**Setting the volume per atom of Nb2BiSbS4 (P-3m1) by biaxial strain in the (0001) plane**

For Nb2BiSbS4 (P-3m1), the biaxial strain in the (0001) plane is varied until the volume per atom equals 22.03 Å³ within 0.04 Å³. Each run is a PET-OMat-S calculation in UPET 0.3.1. The set of permitted settings is -1, -0.5, 0, +0.5 and +1 %. Runs outside this set are not possible.

Run 1 at 0 %: 21.64 Å³.

The current value is too low. Since stretching a crystal usually gives it more volume, the next run uses +1 %. It gives 22.01 Å³.

The target of 22.03 Å³ is met within tolerance, and the search stops here.